One of 12 crystals of three elements is to be identified whose mean nearest-neighbour distance comes to 2.220 Å, within 0.040 Å. The candidates are calculated in turn with HSE06 in the unnamed code. Known values of the mean atomic mass for the candidates are as follows.

<table>
<tr><th>candidate</th><th>structure</th><th>mean atomic mass (u)</th></tr>
<tr><td>SiPbAs2</td><td>I-42d</td><td>96.28</td></tr>
<tr><td>Nb4CN3</td><td>Fmm2</td><td>53.21</td></tr>
<tr><td>ZrTaN2</td><td>Pmma</td><td>75.05</td></tr>
<tr><td>In3Ru2Pb</td><td>Fmmm</td><td>125.63</td></tr>
<tr><td>AuSbTe</td><td>C2/c</td><td>148.78</td></tr>
<tr><td>Pb2TeSe</td><td>Pmmn</td><td>155.24</td></tr>
<tr><td>MnPdO2</td><td>R-3m</td><td>48.34</td></tr>
<tr><td>Ca2PN3</td><td>Cmce</td><td>25.53</td></tr>
<tr><td>AlCuPd2</td><td>Pmma</td><td>75.84</td></tr>
<tr><td>SrRhAs</td><td>P6_3/mmc</td><td>88.48</td></tr>
<tr><td>CdSnO3</td><td>R-3</td><td>55.82</td></tr>
<tr><td>In2SeS</td><td>P4/mmm</td><td>85.17</td></tr>
</table>

The selection relies on a trend found earlier for crystals of three elements: a higher mean atomic mass mostly accompanies a larger mean nearest-neighbour distance.

The first calculation, for Pb2TeSe, yields a mean nearest-neighbour distance of 3.113 Å.

Too high a result calls for a lower mean atomic mass. The candidate Nb4CN3, at 53.21 u, gives 2.211 Å.

This crystal is therefore the one sought, and the search ends.